The question here is at which biaxial strain in the (001) plane the volume per atom of C (diamond) reaches 5.68 Å³, within 0.01 Å³. I answered it with CHGNet 0.3.0 calculations in the chgnet package. Runs are possible only at the following settings: -2.25, -1.5, -0.75 and 0 %.

The first run, at 0 %, gives 5.70 Å³.

So far the result is too high. Since stretching a crystal usually gives it more volume, the next setting should be −0.75 %. The run with −0.75 % gives 5.64 Å³.

The settings −0.75 % and 0 % are neighbours. The target of 5.68 Å³ lies between their results. Neither result is within the tolerance. The closest one is 0 %, with 5.70 Å³. A straight line between the two results reaches the target at about −0.25 %.